Problem: which of 14 crystals of space group P-4m2 has a volume per atom of 22.686 Å³, within 0.500 Å³? The volume per atom is calculated with r2SCAN in the unnamed code, one candidate at a time.

For all candidates, the mean atomic mass is given below:

\begin{tabular}{lr}
\hline
candidate & mean atomic mass (u) \\
\hline
YGaN2 & 46.7 \\
In2Ag2SnSb & 114.3 \\
In2Au2SnSb & 144.0 \\
Zn3CdO4 & 46.6 \\
Zr2In3Au3 & 139.7 \\
CdZnS2 & 60.5 \\
Al3CuP2S2 & 33.8 \\
In2Cu2SnSb & 99.5 \\
Ga3AuAs2Se2 & 89.2 \\
La2InNiSb4 & 117.3 \\
La2Pt2BiSb & 166.5 \\
Ga3CuP2S2 & 49.8 \\
Ti2PdPtGe2 & 90.4 \\
ZrTiSe4 & 75.8 \\
\hline
\end{tabular}

Guide for the choice: in earlier results for crystals of space group P-4m2, the volume per atom is mostly larger where the mean atomic mass is higher.

First comes Ga3AuAs2Se2. Its volume per atom is 23.741 Å³. Above the target: a lower mean atomic mass is needed, and CdZnS2, at 60.5 u, gives 22.313 Å³. Since this result meets the target within the tolerance, this crystal is the answer.